Which of the crystals of space group Fmmm comes closest to the wanted volume per atom

This page tracks a search through 12 crystals of space group Fmmm for a volume per atom of 13.4 Å³ within 1.0 Å³, with each candidate calculated separately in GPAW at the PBE level.

The following table lists the mean atomic mass of all candidates, which is already available.

\begin{tabular}{lr}
\hline
candidate & mean atomic mass (u) \\
\hline
InTlAsI & 130.26 \\
K5Sr2P3 & 46.37 \\
FeNiB & 41.78 \\
CoRuB & 56.94 \\
InTlAsBr & 118.51 \\
AlGa5In2 & 75.65 \\
Ta2VSi6 & 64.59 \\
VMo2Si6 & 45.71 \\
CoNiB & 42.81 \\
Cs2Ni3Se4 & 84.20 \\
InTlAsCl & 107.39 \\
Ca2InGe & 66.90 \\
\hline
\end{tabular}

Among crystals of space group Fmmm, a higher mean atomic mass has mostly gone together with a larger volume per atom in earlier results. We use this to choose the next candidate. The first candidate is AlGa5In2, and its volume per atom comes out as 20.8 Å³. The target lies below this value. The next crystal should have a lower mean atomic mass, and CoRuB, at 56.94 u, is chosen. Its result is 10.1 Å³. The linear estimate from the last two results is a mean atomic mass of about 62.71 u, so we take Ta2VSi6, whose mean atomic mass of 64.59 u is nearest among those left. It gives 14.3 Å³. This crystal meets the tolerance, and the search closes after three runs.